## Locating a target lattice parameter a for AlBN2 (Pmma) by varying the pressure

We seek the pressure at which AlBN2 (Pmma) attains a lattice parameter a of 6.126 Å, within 0.030 Å, using rev-vdW-DF2 calculations in VASP. Calculations are, however, available only at 0, 1.5, 3 and 4.5 GPa, so the answer must be drawn from these settings alone.

At 0 GPa, the calculation yields 6.759 Å. 1.5 GPa is the setting taken next. The reasoning is straightforward: the value is at present too high, and pressure usually shortens the lattice parameters. At 1.5 GPa the calculation gives 6.468 Å.

On a linear estimate, the target should be met at approximately 3.3 GPa. The closest setting on offer is 3 GPa, and there the result is 6.272 Å. A linear estimate from the last two points places the target near 4.1 GPa, so the next run is at 4.5 GPa, the closest setting available. It gives 6.123 Å. This agrees with the target of 6.126 Å to within the tolerance, and the search ends after four runs.